The aim is to find, among 10 crystals of space group P-3m1, a crystal whose volume per atom is 25.41 Å³ to within 0.60 Å³. Candidates are calculated one after another using PBE+D3(BJ) in Quantum ESPRESSO.

Known values of mean atomic mass for the candidates are listed in the following table.

| candidate | mean atomic mass (u) |
|---|---|
| AlB2N3 | 15.1 |
| MgZn2O3 | 33.8 |
| Ca2NCl | 32.4 |
| ZnCd2Cl6 | 55.9 |
| CaGe2Sn2 | 84.6 |
| AlB2Sb3 | 69.0 |
| In2Te3 | 122.5 |
| AlB2P3 | 23.6 |
| AlB2As3 | 45.6 |
| In2Se3 | 93.3 |

In earlier results for crystals of space group P-3m1, the mean atomic mass and the volume per atom mostly rise together, so that a higher mean atomic mass tends to accompany a larger volume per atom. This informs the choice of candidate. For the first candidate, AlB2P3, the volume per atom comes out as 15.14 Å³. The value lies below the target. Moving to a higher mean atomic mass, the next choice is AlB2Sb3 (mean atomic mass: 69.0 u), with the result 20.45 Å³. The straight line through the two most recent results reaches the target near a mean atomic mass of 111.4 u. In2Te3, with 122.5 u, is the closest candidate left. Its result is 30.29 Å³. A linear estimate places the target at a mean atomic mass of about 96.0 u. The closest remaining choice, In2Se3 with 93.3 u, returns 25.49 Å³. Since the value is sufficiently close to the target of 25.41 Å³, this is the crystal that was being looked for. The search required four runs.